Locating the strain along [001] under uniaxial stress at which PtIrWMo (Pmm2) reached the desired uniaxial stress

For PtIrWMo (Pmm2), the aim was to find the strain along [001] under uniaxial stress at which the uniaxial stress came to −8.48 GPa, to within 1.00 GPa. This was done by calculations with r2SCAN, using GPAW. Only the settings -2, -1, +1 and +2 % were open to calculation.

The value obtained in the first run, at −1 %, was −5.03 GPa. Because more stretching needs more tensile stress, and the value up to this point was too high, −2 % was taken as the next setting. It yielded −10.50 GPa. The results for −2 % and −1 %, two neighbouring settings, bracketed the target of −8.48 GPa without either lying within the tolerance, so no setting was found. The closest result, −10.50 GPa, came from −2 %. A linear estimate put the crossing at about −1.6 %.